The question is which of 14 crystals that contain indium has a mean nearest-neighbour distance of 2.46 Å, to within 0.03 Å. To answer it, we calculate the mean nearest-neighbour distance candidate by candidate, using r2SCAN+rVV10 in the unnamed code.

Here is the mean atomic mass of each candidate, which is already known:

```
candidate	structure	mean atomic mass (u)
InCuPd2	I4/mmm	98
AlIn6N7	C2/m	58
In2AsP	P3m1	84
In2CuAgSe4	I-4	90
InB2Sb3	Fmm2	84
In2CdSnO4	P-3m1	66
Ga3InTeSe3	P3m1	86
AlGaIn4N6	Cm	53
Ga3InGeTe7	P3m1	107
LiInSe2	Pna2_1	70
In6Se5S	Cm	93
Y3GaInN5	R3m	52
Al3GaInAs5	R3m	64
InBi2SbTe4S2	Pm	123
```

To choose well, we use what earlier results show for crystals that contain indium, namely that a higher mean atomic mass mostly comes with a larger mean nearest-neighbour distance.

We begin with InB2Sb3, and the result is 2.24 Å. To bring the value up, we go to a crystal with a higher mean atomic mass: InCuPd2, at 98 u. This gives 2.72 Å. If we draw a straight line through the last two results, the target falls at a mean atomic mass of about 90 u. The closest remaining candidate is In2CuAgSe4 (90 u), which gives 2.49 Å. This crystal matches the target of 2.46 Å, so we are done after three runs.